Which of 11 crystals that contain barium has a bulk modulus of 56.5 GPa, within 5.0 GPa? To answer this, PBEsol calculations are run in VASP on one candidate after another.

Earlier calculations provide the formation energy of each candidate, and the table below summarises them.

| candidate | formation energy (eV/atom) |
|---|---|
| BaLa2ZrO6 (P2_1/c) | -3.247 |
| BaSrCdAs2 (P3m1) | -0.809 |
| BaSrBi (I4/mmm) | -0.756 |
| Ba2TiNbO6 (Fm-3m) | -3.120 |
| BaSr2O3 (P-3m1) | -2.751 |
| Ba2Sb (I4/mmm) | -0.871 |
| BaTe2S (P-42_1m) | -0.863 |
| Ba2SrAl3Si3H3 (R3) | -0.484 |
| Ba2ZrPbO6 (I4/m) | -2.633 |
| BaZnAsF (P4/nmm) | -1.917 |
| Ba3PbS4 (Pm-3m) | -1.693 |

The choice was guided by a trend seen in earlier results for crystals that contain barium, namely that a higher formation energy mostly comes with a lower bulk modulus.

Starting with Ba2ZrPbO6, the calculated bulk modulus is 138.9 GPa.

As this is above the target, the next candidate is Ba2Sb, whose formation energy of -0.871 eV/atom is higher. Its calculation yields 25.5 GPa.

This is too low, so a crystal with a lower formation energy is tried next: Ba3PbS4, whose formation energy is -1.693 eV/atom. It gives 48.4 GPa.

A straight line through the last two results puts the target at a formation energy of about -1.984 eV/atom. Of the remaining candidates, BaZnAsF comes nearest, with -1.917 eV/atom, and it gives 56.2 GPa.

Since this lies within the tolerance, the crystal in question is the one sought, and the search stops after four runs.